We ask at which strain along [001] under uniaxial stress the density of states near the Fermi level of Mn2ZnNi4Ge (C2/m) reaches 0.453 states/eV per atom, within 0.005 states/eV per atom, and answer with PBEsol calculations in VASP. Runs are available at -2.4, -1.2, 0, +1.2 and +2.4 % and at no other setting.

The search begins at 0 %, which gives 0.484 states/eV per atom. Since the value exceeds the target and one run gives no direction, we add a run at -2.4 %. It returns 0.450 states/eV per atom.

This is within the tolerance, so the search ends. Between the runs, the value would reach exactly 0.453 states/eV per atom at about -2.19 %.